Looking among crystals of space group Pm for one with the wanted transverse speed of sound

Using PET-OMAD-S+D3(BJ) in UPET, the transverse speed of sound of 11 crystals of space group Pm is calculated one at a time until one comes to 1.79 km/s, within 0.10 km/s.

The table below lists the mean nearest-neighbour distance for each candidate, taken from earlier calculations.

```
candidate	mean nearest-neighbour distance (Å)
Y2Sc4GaInN8	2.23
MgZn2CdTe4	2.64
Si7SnC8	1.88
MgZn2CdS4	2.34
MgZn2CdSe4	2.45
Cd2Hg2Te3S	2.64
Mg3Cd5S8	2.45
ZrHf3Pb4S12	2.55
Ga4In4AsP7	2.39
Mg3Zn2Cd3S8	2.38
Al3GaInAs5	2.44
```

In earlier results for crystals of space group Pm, the ones with a larger mean nearest-neighbour distance were mostly the ones whose transverse speed of sound was lower, and that guided the order of the search. I started with Ga4In4AsP7, which gave 2.72 km/s. Too high, so the search moved to a larger mean nearest-neighbour distance. The next candidate, MgZn2CdSe4 with 2.45 Å, gave 1.95 km/s. Since the result is above the target, I moved to a larger mean nearest-neighbour distance and took ZrHf3Pb4S12 (2.55 Å), which gave 1.96 km/s. Against the rule of thumb, ZrHf3Pb4S12 took the result further from the target. So the mean nearest-neighbour distance is only part of the picture, and the search continues. Since the result is above the target, I moved to a larger mean nearest-neighbour distance and took MgZn2CdTe4 (2.64 Å), which gave 1.78 km/s. With 1.78 km/s, MgZn2CdTe4 meets the target of 1.79 km/s. In all, this took four runs.